## Dependence of the density of Ge5Te2Se2S (Cm) on biaxial strain in the (001) plane

The aim is to find the biaxial strain in the (001) plane at which the density of Ge5Te2Se2S (Cm) reaches 5.952 g/cm³, within 0.007 g/cm³. Calculations with PBEsol in GPAW are used to answer this. Runs can be carried out at -4.5, -3, -1.5 and 0 %, and at no other settings.

The first run, at 0 %, gives 5.844 g/cm³. Given that stretching a crystal usually lowers its density, and that the present value is too low, the setting -3 % follows. Its result is 5.967 g/cm³.

The runs at -3 % and 0 % fall on either side of the target. A run at -1.5 %, between them, gives 5.949 g/cm³. Since the target of 5.952 g/cm³ is met within the tolerance, the search stops here.